Target: volume per atom of Si2GeSn (P3m1) equal to 23.479 Å³, within 0.060 Å³. The pressure needed is found from MACE-MPA-0 calculations in MACE. Calculations can be carried out at 0, 1, 2 and 4 GPa and at no other settings.

A first run at 0 GPa gives 24.750 Å³. Result so far: too high. It is known that pressure lowers the volume per atom. Accordingly, 2 GPa was run next and gave 24.053 Å³.

The last two runs, joined by a straight line, put the target near 3.6 GPa. At 4 GPa, the nearest available setting, 23.453 Å³ is obtained. The value is within the tolerance, and the search was stopped here, after three runs.